The aim is to find the strain along [010] under uniaxial stress at which the volume per atom of MgZn3O4 (Amm2) reaches 12.887 Å³, within 0.008 Å³, using CHGNet 0.3.0 calculations in the chgnet package. We can run the calculations at -3, -2, -1 and 0 %, and at no other settings.

The first run, at 0 %, gives 12.909 Å³. Our value at this stage is too high, and stretching a crystal usually gives it more volume. The next setting is therefore -1 %, with a result of 12.867 Å³. Neither -1 % nor 0 % is close enough, although these neighbouring settings give results on either side of 12.887 Å³. Of the two, -1 % is closer, at 12.867 Å³. A linear estimate between them reaches the target at roughly -0.5 %.